# Which strain along [110] under uniaxial stress brings the volume per atom of LiZr4CuSb6 (I-42m) to a set value?

You vary the strain along [110] under uniaxial stress for LiZr4CuSb6 (I-42m) until its volume per atom comes to 22.441 Å³ within 0.009 Å³. The calculations run in UPET 0.3.1 with PET-OMat-S. Only the settings -3, -2, -1 and 0 % are available for runs.

A first calculation at −1 % gives 22.573 Å³. So far the result is too high. We know that stretching a crystal usually gives it more volume. This tells us which side to search, and the next run uses −2 %, which gives 22.511 Å³.

Drawing a straight line through the last two results puts the target near −3.1 %. The run at −3 %, the nearest setting, gives 22.445 Å³. This lies within the tolerance, so the search stops.